Here's the question. At what share of Ga replaced by In does the lattice parameter b of AlGa2P3 (Imm2) reach 12.026 Å, within 0.030 Å? We answer it with PET-OMAD-S calculations in UPET. Runs are possible at 0, 25, 50, 75 and 100 %. That's the full list.

The first run is at 50 %, and it gives 11.863 Å. We're below the target. Which way to move? One run can't say. So we try 75 %, and get 12.023 Å. This one is within the tolerance. So we are finished. It took two runs.